## Lattice parameter c of NaNO3 (R-3c) as a function of pressure, and where it meets the target

At what pressure does the lattice parameter c of NaNO3 (R-3c) come to 14.22 Å, within 0.07 Å? The runs below, done with LDA in CP2K, answer this. Keep in mind that we can run it at 0, 2.5, 5 and 7.5 GPa, and at no other setting.

At 0 GPa, the first calculation gave 15.66 Å.
Up to now the value is too high. It is known that pressure usually shortens the lattice parameters. Following that, the search moves on to 5 GPa, where the result is 14.58 Å.
A straight line through the last two runs reaches the target at about 6.7 GPa. The nearest setting available is 7.5 GPa, which gave 14.21 Å.
This result is close enough to 14.22 Å, so no further runs are needed. The search took three runs in total.